We sought the strain along [11-20] under uniaxial stress at which GaIn3Se4 (P3m1) had a volume per atom of 27.921 Å³, within 0.020 Å³, and answered the question with r2SCAN+D3(BJ) in VASP. No settings other than -2.4, -1.6, -0.8 and 0 % could be used for the runs.

The first run, at 0 %, gave 28.257 Å³. The value obtained so far was too high. Since stretching a crystal usually gives it more volume, the next run used -1.6 %, which gave 28.042 Å³. A straight line through the last two runs reached the target at about -2.50 %. The nearest available setting was -2.4 %, which gave 27.923 Å³. This result met the target of 27.921 Å³ within the tolerance, which ended the search after three runs.